**Thickness of a film with (11-20) faces as a handle on the electron affinity of ScAlN2 (R3m)**

Here's the question: at which thickness of a film with (11-20) faces does the electron affinity of ScAlN2 (R3m) reach 2.48 eV, to within 0.03 eV? We answer it with LDA calculations in Quantum ESPRESSO 7.5. Here the choice is fixed in advance: a run is possible at 4.8, 6.5, 8.1 and 9.7 Å and at no other setting.

Starting with 4.8 Å, the result is 3.03 eV. Look at where we started: an end of the range, and the value was already too high. Only one direction is left, so we go to 6.5 Å, which gives 2.56 eV. We moved toward the target but fell short. Continuing in the same direction to 8.1 Å gives 2.55 eV. Still short of the target after that step, so the next run goes further, to 9.7 Å. It gives 2.46 eV. Close enough to 2.48 eV, and the search ends after four runs.